To find which of 12 crystals that contain nickel has a density of states near the Fermi level of 0.323 states/eV per atom within 0.030 states/eV per atom, candidates are calculated one at a time with r2SCAN in the unnamed code. The crystal structures had been relaxed with PBE before these calculations.

For each candidate, the mean atomic mass is already known:

| candidate | structure | mean atomic mass (u) |
|---|---|---|
| Al5NiPt2Ru2 | P4mm | 79 |
| MnNi3 | P4/mmm | 58 |
| NiSi | Pnma | 43 |
| Fe2CoNi | Imm2 | 57 |
| Fe2Co2Ni3Pt | P4mm | 75 |
| Cr3NiC4 | Pmmm | 33 |
| TiNbNi2Si4 | P2/m | 46 |
| Fe4CoNi | Amm2 | 57 |
| NiCuF4 | Cmmm | 33 |
| Ni3Pt | C2/m | 93 |
| CoNi2Ru | C2/m | 69 |
| Ni4Si3Ge | R3 | 49 |

In earlier results for crystals that contain nickel, mean atomic mass and density of states near the Fermi level have mostly risen together, a higher mean atomic mass going with a higher density of states near the Fermi level. This helps decide which candidate to try.

First, NiSi is calculated. Its density of states near the Fermi level is 0.245 states/eV per atom.

To bring the value up, a crystal with a higher mean atomic mass is chosen: Ni4Si3Ge, at 49 u. It gives 0.331 states/eV per atom.

Since the value is within the tolerance, this crystal is the answer, and no further crystals need to be checked.